We search 8 crystals of three elements for a density of 16.7 g/cm³, within 0.2 g/cm³. The calculations use EAM in LAMMPS. One candidate is done at a time. The table gives the mean atomic mass, known for all candidates.

| candidate | structure | mean atomic mass (u) |
|---|---|---|
| Ni2AgAu | P2/m | 105.6 |
| Fe2CoPt | Cmcm | 91.4 |
| TaW5Mo2 | Pm | 161.5 |
| Fe2Co3Au3 | P-4m2 | 109.9 |
| Fe2Co2Ni | C2/m | 57.6 |
| Ta4WMo5 | P4/mmm | 138.7 |
| Co6NiPt | P4/mmm | 75.9 |
| TaAgW2 | Cmm2 | 164.1 |

Earlier data on crystals of three elements help here. Those with a higher mean atomic mass tend to have a higher density. So the mean atomic mass points to the next candidate.

Fe2Co3Au3 is calculated first. It gives 13.6 g/cm³. Too low. Next comes a crystal with a higher mean atomic mass, TaW5Mo2 (161.5 u). Result: 16.7 g/cm³. The tolerance is met, so this is the crystal we wanted.